# Searching crystals of four elements for a wanted Debye temperature

Goal: a Debye temperature of 454.6 K, within 10.0 K. Candidates: 10 crystals of four elements. Method: MACE-MPA-0 in MACE, one candidate per run.

Each candidate's mean nearest-neighbour distance has been calculated before. The values are listed below.

| candidate | structure | mean nearest-neighbour distance (Å) |
|---|---|---|
| Mn3Fe3SbP2 | P-6 | 2.3399 |
| LuSc2InN4 | P2/m | 2.2743 |
| YTaWMo3 | R3m | 2.8331 |
| Ni3PtSi4Ge4 | I4/mmm | 2.4190 |
| CsYHgS3 | Cmcm | 2.7527 |
| TiSi2GeO8 | P-1 | 1.8031 |
| TiTaAl3Co3 | R-3m | 2.6471 |
| TiTa2NbO8 | Cmmm | 2.0104 |
| ZrHfCuP | P2_1/m | 2.5168 |
| AlGa3InAs5 | C2 | 2.5090 |

Earlier results for crystals of four elements show that a larger mean nearest-neighbour distance mostly goes with a lower Debye temperature. This guides the choice. We calculate CsYHgS3 first. It gives 195.4 K. This is too low. So the next crystal should have a smaller mean nearest-neighbour distance. We take LuSc2InN4, with mean nearest-neighbour distance 2.2743 Å. It gives 612.7 K. A straight line through the last two results reaches the target at a mean nearest-neighbour distance near 2.4555 Å. The closest candidate still left is Ni3PtSi4Ge4 (2.4190 Å), which gives 302.5 K. From a straight line through the two most recent points, a mean nearest-neighbour distance of about 2.3480 Å is expected to meet the target. Among those left, Mn3Fe3SbP2 (2.3399 Å) is nearest, and its result is 369.3 K. The search ends here without a match. The results so far and the search rule place the wanted mean nearest-neighbour distance between 2.2743 Å and 2.3399 Å. No untried candidate falls in that range. The closest result is that of Mn3Fe3SbP2, at 369.3 K.